Screening crystals that contain lithium for a given transverse speed of sound

Which of the 10 crystals that contain lithium has a transverse speed of sound within 0.1 km/s of 2.0 km/s? I calculated the candidates in turn with PBE, using CP2K.

The mean atomic mass is already known for all candidates:

```
candidate          mean atomic mass (u)
LiPt (CsCl type)                    101
Li3AuO (Pm-3m)                       47
LiInS (P4/mmm)                       51
NaLiTaNbO6 (R3)                      40
Li3N (P6/mmm)                         9
NaLiTa2O6 (R3)                       49
LiGaS2 (R-3m)                        35
LiIn2Rh (Heusler)                    85
Li2BrCl (P4/mmm)                     32
Li2Ag (P6/mmm)                       41
```

For crystals that contain lithium, previous results indicate that the mean atomic mass and the transverse speed of sound tend to move in opposite directions: where the mean atomic mass is higher, the transverse speed of sound is mostly lower. This informs the order of candidates.

The calculation for Li3AuO, the first candidate, gives 2.3 km/s. That is too high, so the next candidate should have a higher mean atomic mass: LiInS, at 51 u. It gave 2.2 km/s. The value is too high. Moving to a higher mean atomic mass, the next candidate was LiIn2Rh, with 85 u, and it gave 2.1 km/s. With this result, the crystal sought has been found, after three runs.